Calculations with PBEsol in Quantum ESPRESSO were made to find at which pressure the effective hole mass of CdF2 (fluorite) would come to 2.766 mₑ, with a tolerance of 0.004 mₑ. No settings other than 0, 3, 6, 9 and 12 GPa could be used for the runs.

The value obtained in the first run, at 0 GPa, was 2.760 mₑ. The opening run sat at the limit of the available settings and fell short of the target. With every remaining setting lying on one side, 6 GPa followed and gave 2.798 mₑ.

Because the target fell between the results obtained at 0 GPa and 6 GPa, the following run was made at 3 GPa. It gave 2.778 mₑ. The search ended without success. Between the neighbouring settings 0 GPa and 3 GPa the result crossed the target of 2.766 mₑ, but both values lay outside the tolerance. The nearer of the two was 0 GPa, at 2.760 mₑ, and a straight line between them gave about 1.0 GPa for the target.